The question was at which biaxial strain in the (001) plane the band gap of GaAlSb2 (P-4m2) would reach 0.56 eV, within 0.01 eV, and we answered it with r2SCAN calculations in GPAW 26.7.0. Before any of this, the crystal structures had been relaxed with PBEsol. Only the settings 0, +0.75, +1.5 and +2.25 % are admissible for the calculations.

To begin with we ran at 0 %, and the result was 0.79 eV. That first run, at the outermost setting, gave a value that was too high. Nothing lay past it, so we went the other way to +1.5 %, and the result was 0.64 eV.

Joining the last two results with a straight line pointed to about +2.30 % for the target. The run at +2.25 %, the nearest available setting, gave 0.56 eV. That landed within the tolerance, which ended the search.